## A crystal of specified phonon-limited resistivity at 300 K from crystals of space group P4/mmm

The 16 crystals of space group P4/mmm are searched for a phonon-limited resistivity at 300 K of 6.6 μΩ cm, within 1.0 μΩ cm, by calculating one candidate at a time with r2SCAN in the unnamed plane-wave code.

Values of Drude plasma energy for the candidates, taken from earlier calculations:

| candidate | Drude plasma energy (eV) |
|---|---|
| TaAu3 | 6.530 |
| Cu5Ag | 8.736 |
| In4NiAu | 7.119 |
| MgTaPt2 | 5.819 |
| HfTiCN | 5.999 |
| Zr2TiAl | 4.683 |
| TaW2Mo | 6.812 |
| TiAl2Cu | 4.685 |
| TaV | 6.659 |
| ZnPt | 7.586 |
| Ru2SiGe | 5.882 |
| HfNbC2 | 6.203 |
| AlRu2Si | 6.668 |
| Ti3Rh2Mo | 3.751 |
| NbCo2Rh | 4.806 |
| SrCuO2 | 4.124 |

The choice is guided by earlier results for crystals of space group P4/mmm: where the Drude plasma energy is higher, the phonon-limited resistivity at 300 K is mostly lower.

For Zr2TiAl, the first candidate, the phonon-limited resistivity at 300 K is 54.8 μΩ cm. Too high, hence a higher Drude plasma energy. Cu5Ag, at 8.736 eV, gives 2.2 μΩ cm. The result is too low, so ZnPt follows, with a lower Drude plasma energy of 7.586 eV. It yields 3.2 μΩ cm. This is too low, so a crystal with a lower Drude plasma energy comes next: In4NiAu, with 7.119 eV. It gives 6.6 μΩ cm. This crystal meets the target 6.6 μΩ cm within the tolerance and ends the search after four runs.